We sought the pressure at which the mean nearest-neighbour distance of Pb6Se5S (C2/m) reaches 3.018 Å, within 0.004 Å, using PBE calculations in GPAW 26.7.0. Runs can be carried out only at 0, 1, 2 and 4 GPa, with no intermediate settings.

We began at 0 GPa, which yields 3.054 Å. It is known that pressure usually brings the atoms closer together. As the value reached so far is too high, the search moves to the side this points to, where 1 GPa gives 3.035 Å. According to a linear estimate from the last two runs, the target is reached at about 1.9 GPa. At 2 GPa, the closest available setting, we find 3.016 Å. The target is met at 2 GPa, where we obtain 3.016 Å, after a total of three runs.